Target: a volume per atom of 9.026 Å³ for HfTi5N6 (P2/m), with a tolerance of 0.020 Å³. The setting to vary is the biaxial strain in the (001) plane, and the calculations use GFN1-xTB in tblite. We can only run the calculations at -3.6, -2.4, -1.2 and 0 %.

At 0 %, the first result is 9.277 Å³.

The current value is too high. From physics, stretching a crystal usually gives it more volume. That points us to −2.4 %, and the run gives 9.021 Å³. The result matches the target within the tolerance, so we stop here.